Effective hole mass across a set of crystals that contain tantalum

This section looks for an effective hole mass of 0.78 mₑ, to within 0.05 mₑ, among 14 crystals that contain tantalum. The effective hole mass of each candidate is computed separately with LDA in SIESTA. The geometries were taken from an earlier relaxation with PBEsol.

Values of the band gap for all candidates were available from earlier calculations and are collected below.

```
candidate	structure	band gap (eV)
ScTaGe2O6	Pmm2	2.510
MgTa2O6	P-42_1m	3.008
KLiTaNbSe6	R3	0.413
KLiTa2O6	C2	4.121
TaPb2PO6	Amm2	0.514
TaAgO3	R-3c	1.643
TaCu3SeS3	R3m	1.775
NaLiTaNbO6	C2	3.826
TaNbAl2O8	Pnc2	2.818
ScTaSn2O6	Pmm2	1.951
YTaO4	P-4m2	2.199
Li2TaNbO6	R-3	2.714
Y2TaNbO8	P1	2.634
TaNbAg2O6	R3	1.546
```

Earlier results for crystals that contain tantalum show that those with a larger band gap mostly have a larger effective hole mass. This trend guides the choice of candidates.

The search begins with ScTaSn2O6. Its effective hole mass is 0.53 mₑ. The result falls short of the target. The next candidate therefore has a larger band gap: ScTaGe2O6 (2.510 eV), which gives 0.77 mₑ. The target of 0.78 mₑ is met by ScTaGe2O6, with 0.77 mₑ. The search took two runs.